Search among crystals that contain silver for a wanted mean nearest-neighbour distance

Among 10 crystals that contain silver, we looked for a crystal with a mean nearest-neighbour distance of 1.8868 Å, within 0.0300 Å. Each candidate was calculated separately with LDA in CP2K 2026.2.

Before the search, the mean atomic mass of every candidate was already known. The values are listed here.

```json
[
  {"candidate": "AgInTe2", "structure": "C2/m", "mean atomic mass (u)": 119},
  {"candidate": "AgF", "structure": "rock salt", "mean atomic mass (u)": 63},
  {"candidate": "AgSbSe2", "structure": "R-3m", "mean atomic mass (u)": 97},
  {"candidate": "AgSn", "structure": "P-3m1", "mean atomic mass (u)": 113},
  {"candidate": "Ag2Te", "structure": "antifluorite", "mean atomic mass (u)": 114},
  {"candidate": "Y2ScAg3O6", "structure": "C2/m", "mean atomic mass (u)": 54},
  {"candidate": "GaAgTe2", "structure": "I-42d", "mean atomic mass (u)": 108},
  {"candidate": "Zn2AlAgO4", "structure": "I-42m", "mean atomic mass (u)": 41},
  {"candidate": "Zr2CuAgSi4", "structure": "P-4m2", "mean atomic mass (u)": 58},
  {"candidate": "AlGaCuAgTe4", "structure": "I-4", "mean atomic mass (u)": 97}
]
```

Previous results for crystals that contain silver pointed to a larger mean nearest-neighbour distance in those with a higher mean atomic mass, and this served as the guide for the search. The calculation for the first candidate, AlGaCuAgTe4, gave 2.5785 Å. Since the value was too high, the next candidate had a lower mean atomic mass. This was Zn2AlAgO4, with a mean atomic mass of 41 u, and it gave 1.8721 Å. That result matched 1.8868 Å within the tolerance, so the search stopped after two runs.